Here the target is a film height of 3.111 Å for Zr2Se3S (single layer), within 0.010 Å, and the quantity we vary is the biaxial strain in its plane. Calculations are done with MACE-MPA-0 in MACE. Keep in mind that calculations are available only at -3, -1.5, 0, +1.5 and +3 %, so the answer has to be one of these settings.

Starting at -1.5 %, we find 3.260 Å. The value is above the target. With only one point we cannot yet tell the direction, so we try +1.5 %, which gives 3.163 Å. A straight line through the last two runs reaches the target at about +3.1 %. The nearest available setting is +3 %, which gives 3.114 Å. That is within the tolerance, which ends the search after three runs.